**Finding the thickness of a hydrogen-capped film with (001) faces at which Si (diamond) reaches a chosen band gap**

The aim here is to find the thickness of a hydrogen-capped film with (001) faces at which the band gap of Si (diamond) reaches 1.775 eV, within 0.070 eV. This is done with calculations using HSE06 in VASP 6.6.1. For the relaxation of the crystal structures, PBE was used, a different method from the one behind these values. Calculations can only be carried out at the following settings: 4.1, 6.8, 9.6 and 12.3 Å.

The first run, at 9.6 Å, gives 2.019 eV.

The value is above the target. Since a single run does not show the direction, a second run at 12.3 Å is needed, and it gives 1.793 eV. Since this lies within the tolerance, no further runs are needed.